Searching crystals of space group R3m for a target band gap

The question is which of 11 crystals of space group R3m has a band gap of 1.89 eV, within 0.07 eV. The band gap is calculated with PBE+D3(BJ) in Quantum ESPRESSO, one candidate at a time. The structures used here come from an earlier relaxation with PBEsol.

For every candidate, the mean atomic mass is already available. The list follows.

```
candidate   mean atomic mass (u)
AlGaIn2Sb4                 101.7
ZnHg6Te6Se                 151.0
MgHgAsBr                    94.9
AlGaIn2As4                  78.3
SiC                         20.0
Ga4As3P                     66.8
LiInPI                      69.9
In4As3P                     89.4
GaAlN2                      31.2
Ga3In2P5                    59.4
Al4As3P                     45.5
```

Earlier results for crystals of space group R3m show a trend. Those with a higher mean atomic mass mostly have a smaller band gap. This trend guides the choice of candidates.

The first crystal tried is Al4As3P, with a band gap of 1.38 eV. The last result is too low. A lower mean atomic mass should help, so SiC (20.0 u) is calculated. It gives 1.86 eV. This crystal is the one that was searched for.